Using VASP 6.6.1 with PBEsol, we search for the thickness of a film with (11-20) faces at which the work function of TiTaWC3 (P3m1) equals 4.265 eV, allowing 0.002 eV. Runs can be performed at 4.6, 6.2, 7.7 and 9.2 Å, but not at any intermediate setting.

At 9.2 Å, the first result is 4.159 eV.

Our first choice was an extreme setting, and its result was too low. All remaining candidates therefore lie on one side, and 6.2 Å comes next, with a result of 4.264 eV. The result falls within the tolerance, and no further runs are needed.